Which of 12 crystals of space group Cm has a formation energy of −3.09 eV/atom, within 0.10 eV/atom? We answer this by calculating candidates one by one with LDA in VASP.

Earlier calculations give the mean nearest-neighbour distance for every candidate, as listed in the following table.

| candidate | mean nearest-neighbour distance (Å) |
|---|---|
| Y2HfSiO7 | 1.84 |
| Ti2NbWO8 | 1.86 |
| GePbS3 | 2.39 |
| ZnHg3Te2Se2 | 2.59 |
| ScIn3N4 | 2.11 |
| AlGa2InSb4 | 2.65 |
| AlGa2InAs4 | 2.45 |
| TiZnTeO6 | 1.86 |
| YSc3InN5 | 2.21 |
| TiTaNbVO8 | 1.88 |
| AlGa5AsP5 | 2.30 |
| AlGa2InP4 | 2.36 |

For crystals of space group Cm, a larger mean nearest-neighbour distance mostly goes with a higher formation energy, as earlier results show. We use this to choose among the candidates.

Starting with AlGa2InAs4, we obtain −0.30 eV/atom. This is too high, so we turn to a crystal with a smaller mean nearest-neighbour distance: Y2HfSiO7, with 1.84 Å. It gives −3.73 eV/atom. From a linear estimate based on the last two candidates, a mean nearest-neighbour distance of about 1.95 Å should meet the target. The nearest remaining crystal is TiTaNbVO8, with 1.88 Å, and its result is −3.04 eV/atom. This is the crystal that was sought, so the search ends here.